We want the volume per atom of CsPbBrCl2 (P4/mmm) to come to 36.907 Å³, within 0.100 Å³, and ask which biaxial strain in the (100) plane achieves this. The answer comes from r2SCAN calculations in GPAW 26.7.0. Only the settings -3, -2, -1 and 0 % are open to calculation, and no values in between can be tried.

The search opens with a run at 0 %, which gives 38.128 Å³.

So far the value is too high. Physics gives a clear hint here: stretching a crystal usually gives it more volume. Following that hint, we move to -2 % and obtain 36.845 Å³.

This meets the tolerance, and no further runs are needed.